There are 13 crystals of two elements to choose from, and the one wanted has a volume per atom of 14.0 Å³, to within 0.9 Å³. Its volume per atom is found by calculations with r2SCAN in VASP, done for one candidate after another. The following table gives the mean atomic mass of all candidates, which is known beforehand.

| candidate | mean atomic mass (u) |
|---|---|
| BaF2 (fluorite) | 58.44 |
| CdTe (zinc blende) | 120.00 |
| Si3As2 (P-3m1) | 46.82 |
| GaSb3 (Cu3Au type) | 108.75 |
| GaC (wurtzite) | 40.87 |
| Ga2Si3 (P-3m1) | 44.74 |
| SrO (NiAs type) | 51.81 |
| SiGe3 (Cu3Au type) | 61.49 |
| TiOs3 (Cu3Au type) | 154.64 |
| Hf3Au (Cu3Au type) | 183.11 |
| Ti3C2 (P-6m2) | 33.52 |
| InAs (NiAs type) | 94.87 |
| KBr (NiAs type) | 59.50 |

Among crystals of two elements, a higher mean atomic mass has mostly been found together with a larger volume per atom in earlier results, so this helped decide which candidate to try next. Starting with GaSb3, the volume per atom comes out as 25.9 Å³. The value is too high. The next choice is therefore Ti3C2, which has a lower mean atomic mass of 33.52 u, and its result is 13.5 Å³. The result is within the tolerance, which means this crystal is the answer, found after two runs.